To find the share of Pb replaced by Sn at which LaPb3 (Cu3Au type) has a volume per atom of 30.489 Å³ (within 0.100 Å³), I ran a series of MACE-MPA-0 calculations in MACE 0.3.16. The available settings are limited to 0, 33.3, 66.7 and 100 %, so the answer has to be taken from among these.

At 33.3 %, the calculation gives 29.591 Å³. Too low, but with only one run the direction is unknown. A run at 66.7 % gave 28.692 Å³. Reversing the direction, the calculation at 0 % yielded 30.465 Å³. This agrees with 30.489 Å³ within the tolerance, so no further runs are needed.